**Searching crystals that contain bismuth for a target formation energy**

We want to find, among 12 crystals that contain bismuth, one with a formation energy of -0.75 eV/atom give or take 0.09 eV/atom. Each candidate is calculated in turn using MACE with MACE-MPA-0+D3(BJ).

For every candidate the mean atomic mass is known in advance, as shown here.

| candidate | structure | mean atomic mass (u) |
|---|---|---|
| BaNaZrBiO6 | P4/nmm | 55.65 |
| BiSbI6 | R3 | 136.52 |
| ScPb2BiO6 | Imm2 | 76.43 |
| TaBiO4 | Cmmm | 75.65 |
| Bi4Sb4TeSe5S6 | Pm | 101.89 |
| Bi5SbTe8Se | Cm | 151.10 |
| BiSbI6 | P312 | 136.52 |
| Ca2TaBiO6 | Amm2 | 56.61 |
| Ta2AgBiO7 | P4/mmm | 71.89 |
| BiSbTe3 | P2/m | 142.71 |
| RbZr2BiO6 | P4/mmm | 57.29 |
| AgBiH4O4 | P2/m | 38.49 |

Among crystals that contain bismuth, a higher mean atomic mass has mostly gone with a higher formation energy in earlier results, and the search uses this to choose candidates.

The first candidate is Ta2AgBiO7, and its formation energy comes out at -2.12 eV/atom. Below target. Going to a higher mean atomic mass, we calculate BiSbI6 (R3) (136.52 u) and get -0.77 eV/atom. The result lies within the tolerance, which makes this crystal the answer.